This search looks for a crystal among 9 indium vacancies in crystals that contain sulfur whose defect formation energy comes to 2.24 eV, to within 0.06 eV. Each is calculated in turn with PET-OMat-S+D3(BJ) in UPET 0.3.1.

For each candidate, maximum shift of a host atom is already known from earlier calculations:

| candidate | crystal structure | defect | max. shift of a host atom (Å) |
|---|---|---|---|
| In4Se3S | P3m1 | In vacancy (site 2 of 4), cell of 31 atoms | 1.3 |
| In4Te2SeS | P3m1 | In vacancy (site 1 of 4), cell of 31 atoms | 1.3 |
| GaInAg2S4 | I-4 | In vacancy, cell of 31 atoms | 0.2 |
| Ga3InS4 | P3m1 | In vacancy, cell of 31 atoms | 1.3 |
| InS | P-6m2 | In vacancy (site 2 of 2), +3% biaxial strain in the (0001) plane, cell of 31 atoms | 1.2 |
| ZnIn2S4 | P6_3mc | In vacancy (4-fold site), cell of 41 atoms | 0.5 |
| GaInSeS | P3m1 | In vacancy (next to 1 Ga and 3 S), cell of 31 atoms | 0.7 |
| GaIn3Se3S | P3m1 | In vacancy (site 1 of 3), cell of 31 atoms | 1.3 |
| In2SeS | R3m | In vacancy (next to 1 In and 3 Se), cell of 27 atoms | 1.2 |

Earlier results on indium vacancies in crystals that contain sulfur show a trend: where maximum shift of a host atom is larger, defect formation energy is mostly lower. Candidates are chosen with this in mind. The first crystal calculated is the In vacancy in InS, with a defect formation energy of 2.81 eV. This is too high, so a crystal with a larger maximum shift of a host atom comes next: the In vacancy in In4Se3S, whose maximum shift of a host atom is 1.3 Å. It gives 2.27 eV. Match found after two runs: this is the crystal that was sought.